**Crystals of space group I4/mmm: search for a given electronic permittivity**

The question was which of 13 crystals of space group I4/mmm has an electronic permittivity of 1.925, within 0.070. We calculated the electronic permittivity for one candidate at a time with r2SCAN in the unnamed code. Values of band gap for all candidates were available from earlier calculations:

| candidate | band gap (eV) |
|---|---|
| Ba2SiO4 | 3.412 |
| Ca2SiO4 | 4.915 |
| K2Na3I5 | 4.305 |
| Ba2ZrO4 | 3.618 |
| K2Na3Cl5 | 5.639 |
| Cd3Cl4F2 | 3.224 |
| Ta2O5 | 2.150 |
| K2MgH4 | 4.032 |
| Sr2TiO4 | 2.426 |
| Ba2SnO4 | 3.451 |
| K2Na3F5 | 6.720 |
| SrO2 | 3.483 |
| Ba2HfO4 | 3.837 |

We used a trend from earlier results for crystals of space group I4/mmm: those with a larger band gap mostly have a lower electronic permittivity.

The search began with Ba2HfO4. Its electronic permittivity was 4.070. Since the result was too high, we chose K2Na3F5, with a larger band gap (6.720 eV). Its result was 1.878. That matched the target of 1.925, and no further crystals were checked.